Target for Sr2HfTiO6 (P4/mmm): a band gap of 2.93 eV, within 0.01 eV. I vary the pressure and calculate each setting with MS2 in VASP. Before these calculations I had relaxed all crystal structures with PBEsol. My calculations are restricted to 0, 3, 6, 9 and 12 GPa, so the answer has to come from those runs.

At 0 GPa the first run gives 2.82 eV. With the first run at an end of the range and its value too low, only settings on one side remain. I tried 6 GPa and got 2.90 eV. A straight line through the last two runs reaches the target at about 8.3 GPa. The nearest available setting is 9 GPa, which gives 2.93 eV. The result matches the target of 2.93 eV closely enough, so I end the search.